We search 10 crystals that contain vanadium for one with a maximum zone-centre phonon frequency without LO shift of 690.7 cm⁻¹, within 10.0 cm⁻¹, computing candidates one by one with PET-OMAD-S in UPET 0.3.1. From earlier calculations, the volume per atom of every candidate is already known:

| candidate | structure | volume per atom (Å³) |
|---|---|---|
| VZn3N3 | P6_3/mmc | 11.89 |
| Ti2VWSi4 | Pmmm | 13.88 |
| ScVSiGe | Pmc2_1 | 15.51 |
| Ti3VCN | Imm2 | 12.15 |
| HfNbV2N4 | P-6m2 | 9.62 |
| VGaGeC | R3m | 15.14 |
| Ta5VC6 | P-3m1 | 10.58 |
| Ta2Nb2VN5 | P-6m2 | 10.24 |
| ZrNbV4 | Cm | 15.27 |
| TiVC2 | P-6m2 | 11.09 |

The choice is guided by earlier results for crystals that contain vanadium: where the volume per atom is larger, the maximum zone-centre phonon frequency without LO shift is mostly lower.

The first candidate is VGaGeC, with a maximum zone-centre phonon frequency without LO shift of 602.9 cm⁻¹.

Below target, so we choose a smaller volume per atom. Ti2VWSi4 (13.88 Å³) gives 413.2 cm⁻¹.

The result of Ti2VWSi4 moved away from the target, against the rule of thumb, so volume per atom is not all that counts. The search continues. With the result too low, we turn to Ta2Nb2VN5, which has a smaller volume per atom (10.24 Å³). Result: 623.8 cm⁻¹.

Since the result falls short, the next pick has a smaller volume per atom: HfNbV2N4 at 9.62 Å³, yielding 697.1 cm⁻¹.

The search is therefore over: this crystal meets 690.7 cm⁻¹.